The strain along [0001] under uniaxial stress at which Cd5Cu2 (P6_3/mmc) has a mean nearest-neighbour distance of 2.6926 Å (tolerance 0.0006 Å) is determined from a series of PBE calculations with VASP 6.6.1. Calculations are available only at -0.75, 0, +0.75 and +1.5 %.

The first run, at 0 %, gives 2.6964 Å.

It is known that stretching a crystal usually moves its atoms apart. As the value so far is too high, the search continued with −0.75 %. The result was 2.6925 Å. The deviation from the target 2.6926 Å is within the tolerance, so the search stops here.